The search covers 12 crystals of three elements, with a maximum zone-centre phonon frequency without LO shift of 256.1 cm⁻¹, within 20.0 cm⁻¹, as the aim. One candidate at a time is calculated with PET-OMat-S in UPET 0.3.1.

The following table gives, for each candidate, the volume per atom obtained in earlier calculations.

```
candidate                 volume per atom (Å³)
Cr5NiTe6 (P-3m1)                         22.20
TiV2C (Cmcm)                             11.62
KTaO3 (cubic perovskite)                 13.06
FePdB2 (I-4m2)                            9.28
K4SnP2 (R-3m)                            38.07
GaSbO4 (C2/m)                            12.94
Si3Sn4Pb (Pmm2)                          30.58
InCuAg2 (I4/mmm)                         17.43
TiCdBi2 (R-3m)                           26.51
YInN2 (P-3m1)                            13.89
Mn5Ni2Pt3 (P4/mmm)                       13.90
Si3GeSn4 (R3m)                           28.28
```

For crystals of three elements, earlier results show that a larger volume per atom mostly goes with a lower maximum zone-centre phonon frequency without LO shift, and this guides the choice.

The first candidate is KTaO3, with a maximum zone-centre phonon frequency without LO shift of 507.6 cm⁻¹. Too high. Moving to a larger volume per atom, the next candidate is Cr5NiTe6 (22.20 Å³), which gives 197.2 cm⁻¹. A straight line through the two latest results suggests a volume per atom near 20.47 Å³. The remaining crystal closest to it is InCuAg2 (17.43 Å³), with a result of 150.2 cm⁻¹. The rule of thumb fails for InCuAg2, whose result moved away from the target, so more than the volume per atom is at work. The search goes on. Since the result is too low, YInN2 is taken next, with its smaller volume per atom of 13.89 Å³. It gives 562.2 cm⁻¹. The last two results, joined by a straight line, point to a volume per atom of about 16.52 Å³. Of the remaining crystals, Mn5Ni2Pt3, with 13.90 Å³, is closest and gives 244.5 cm⁻¹. This crystal matches the target, and the search ends here.